We look for the pressure at which KZnF3 (cubic perovskite) has a minimum direct gap of 5.551 eV, within 0.050 eV. All runs use PBEsol in FLEUR. Relaxation of the structures was done earlier, with r2SCAN. Calculations can be run at 0, 3, 6 and 12 GPa and at no other settings.

Run 1 at 3 GPa gives 5.792 eV. The value is too high. With one run the direction is unknown, so we try 6 GPa, which gives 6.034 eV. A linear estimate from the last two runs puts the target near 0.0 GPa. We run at 0 GPa, the closest available setting, and get 5.528 eV. This is close enough to the target, and the search ends after three runs.

The table lists every run above in the order it was made.

```
pressure (GPa)	minimum direct gap (eV)
3	5.792
6	6.034
0	5.528
```